This entry records a search for the biaxial strain in the (001) plane at which AlGa5N6 (Cm) has a mean nearest-neighbour distance of 1.9447 Å, to within 0.0020 Å. All runs use PET-OMAD-S in UPET 0.3.1. It should be recorded that runs were possible at -2.4, -1.2, 0, +1.2 and +2.4 % and at no other settings.

The first run, at 0 %, gave 1.9276 Å.
It is known that stretching a crystal usually moves its atoms apart. As the present value is too low, the search moved to +1.2 %, which gave 1.9391 Å.
The target was approached but not reached. The next run was therefore made further along, at +2.4 %, and it gave 1.9450 Å.
The target is thus met within the tolerance, and the search concludes.